For 14 crystals that contain antimony, the maximum zone-centre phonon frequency without LO shift is computed one by one with MACE-MPA-0 using MACE, until a value of 948.05 cm⁻¹ within 30.00 cm⁻¹ is found.

Earlier calculations have given the volume per atom for every candidate. These values are collected below.

| candidate | structure | volume per atom (Å³) |
|---|---|---|
| BaFe2SbP | I4mm | 20.3 |
| AlNi2AuSb2 | R3m | 18.3 |
| MgIn2SbP | P6_3mc | 26.9 |
| Al5InSbN5 | P3m1 | 13.7 |
| AuBi2Sb2 | Aea2 | 28.8 |
| ScNiSb | half-Heusler | 19.0 |
| GaIn2Sb3 | P-3m1 | 27.0 |
| TaSi2SbO8 | I-4m2 | 11.6 |
| AlGa7Sb2As6 | Pm | 25.2 |
| Sc2TiSbO6 | R3 | 12.5 |
| Ag3Rh3Sb2 | P4mm | 17.5 |
| Ga2In5Sb7 | R3m | 34.3 |
| Bi2Sb2Te3Se3 | Pm | 32.3 |
| Al4BiSb3 | Pmm2 | 30.7 |

Earlier results for crystals that contain antimony show that a larger volume per atom mostly goes with a lower maximum zone-centre phonon frequency without LO shift. This is used to guide the choice of candidates.

A first calculation is made for Sc2TiSbO6, giving 569.32 cm⁻¹.

Too low a value calls for a smaller volume per atom, and TaSi2SbO8, with 11.6 Å³, is calculated next, yielding 961.97 cm⁻¹.

This crystal is accordingly taken as the one that was looked for, and no further crystals are examined.